We determine at what strain along [0001] under uniaxial stress the band gap of GeC (P6_3mc) comes to 2.60 eV within a tolerance of 0.02 eV. The calculations are carried out with G0W0@PBEsol in VASP. As a preliminary step, the crystal structures had been relaxed with r2SCAN, and these structures were then used unchanged. The setup permits computations at -4.5, -3, -1.5 and 0 %, and no further settings are included in the series.

The search opens with a run at 0 %, which gives 2.82 eV. The extreme setting used in the first run produced a value that was too high, which leaves only one side of the range open. The run with −1.5 % follows and gives 2.79 eV. Since the previous step was in the right direction but too short, we proceed to −4.5 %, where the result is 2.39 eV. Drawing a straight line through the two most recent results, we estimate that the target is reached near −2.9 %. We therefore run at −3 %, the closest available setting, and obtain 2.60 eV. With this value inside the tolerance, the search is complete after four runs.